## A search by band gap among crystals that contain germanium

We search 10 crystals that contain germanium for a band gap of 3.51 eV, within 0.10 eV. The calculations use SCAN in VASP 6.6.1. One candidate is done at a time. Before these calculations, the structures were relaxed with PBE.

The table gives the mean atomic mass, known for all candidates.

```
candidate,structure,mean atomic mass (u)
SiGe,zinc blende,50.36
GeO2,P4_12_12,34.88
CsGeI2Br,Fmmm,107.85
ScAuGe,half-Heusler,104.85
Mo4Ge3Sn,R3m,90.05
Si2GeN4,Cc,26.40
YAlGe,Cmcm,62.84
Co4Si3Ge,R3,49.08
Ge3N4,I-43d,39.13
Si5Ge,Imm2,35.51
```

Among crystals that contain germanium, earlier results link the two properties. When the mean atomic mass is higher, the band gap is mostly smaller. The choice follows this. The search begins with YAlGe, whose band gap is 0.00 eV. The result is below the target. So the next pick is Si2GeN4, with a lower mean atomic mass of 26.40 u. It gives 3.63 eV. Draw a straight line through the last two results. The target falls at a mean atomic mass of roughly 27.60 u. Next: GeO2, with 34.88 u. It gives 3.52 eV. This is the crystal that was sought.